Searching crystals that contain potassium for a given formation energy

Task: among 13 crystals that contain potassium, identify one whose formation energy is -1.81 eV/atom to within 0.09 eV/atom. The formation energy is obtained with PBE calculations in VASP 6.6.1, one crystal at a time. From earlier calculations, the volumes per atom of the candidates are as follows.

```
candidate           volume per atom (Å³)
KNa2PS4 (I-42m)                    25.80
K2WBr6 (Fm-3m)                     32.70
KVSb4 (Pnma)                       30.32
K2TaVO6 (Fm-3m)                    12.14
KAs4ClO6 (P6/mmm)                  18.93
KLaHfTiO6 (F-43m)                  13.07
KLiHfN2 (P-4m2)                    17.52
K3SbS4 (R3c)                       30.65
K2LaLuS4 (C2/m)                    27.23
K3Na (Fm-3m)                       62.69
K3Cr2AgO8 (P-3m1)                  16.74
K2ScTa2O8 (P4/mmm)                 16.21
KNaLi2Se2 (P4mm)                   23.00
```

Earlier results suggest that, for crystals that contain potassium, a larger volume per atom usually comes with a higher formation energy, so we choose accordingly.

Candidate 1 is KNa2PS4, with a formation energy of -0.93 eV/atom. The value is too high. Moving to a smaller volume per atom, KLaHfTiO6 (13.07 Å³) gives -3.11 eV/atom. The linear estimate for the volume per atom is about 20.66 Å³. The nearest candidate left is KAs4ClO6 (18.93 Å³), giving -1.35 eV/atom. From the last two results, a straight line places the target at about 17.40 Å³ in volume per atom. We take KLiHfN2 (17.52 Å³) and obtain -0.92 eV/atom. The result for KLiHfN2 moved away from the target, against the rule of thumb, so the volume per atom is not all that counts. The search continues. Since the value exceeds the target, we choose a smaller volume per atom: K2ScTa2O8 (16.21 Å³), which gives -2.31 eV/atom. The value is too low. Moving to a larger volume per atom, K3Cr2AgO8 (16.74 Å³) gives -1.81 eV/atom. That is close enough to the target, so this crystal is the answer.